The question here is at which pressure the mean nearest-neighbour distance of Si (diamond) comes to 2.3223 Å, to within 0.0020 Å. Calculations with PBEsol in VASP are used to find it. The settings open to us are limited to 0, 1, 2 and 4 GPa, so only these can be considered.

We start with 0 GPa and obtain 2.3535 Å. We know that pressure usually brings the atoms closer together. With the current value too high, this points to 1 GPa as the next setting, and the run there gives 2.3454 Å.

If we draw a straight line through the last two results, it meets the target near 3.9 GPa. We therefore run at 4 GPa, the closest available setting, and obtain 2.3230 Å. With 2.3230 Å at 4 GPa, the target of 2.3223 Å is met. This took three runs in all.

Let us collect the runs from this section in one table, keeping the order in which they were done.

```
pressure (GPa),mean nearest-neighbour distance (Å)
0,2.3535
1,2.3454
4,2.3230
```